# Choosing the pressure at which LaScTiBiO6 (Pm) attains a required mean nearest-neighbour distance

We want the pressure at which LaScTiBiO6 (Pm) has a mean nearest-neighbour distance of 1.9839 Å, within 0.0007 Å. To find it, runs are made with PBEsol in VASP. Runs are possible at 0, 2, 4 and 6 GPa and at no other settings.

We begin at 0 GPa, which gives 1.9983 Å. The value so far is too high. Since pressure usually brings the atoms closer together, the next setting to try is 2 GPa, which gives 1.9936 Å. The last two points, joined by a straight line, reach the target at about 6.1 GPa. The closest available setting, 6 GPa, gives 1.9844 Å. Since this is close enough to 1.9839 Å, the search ends at this point.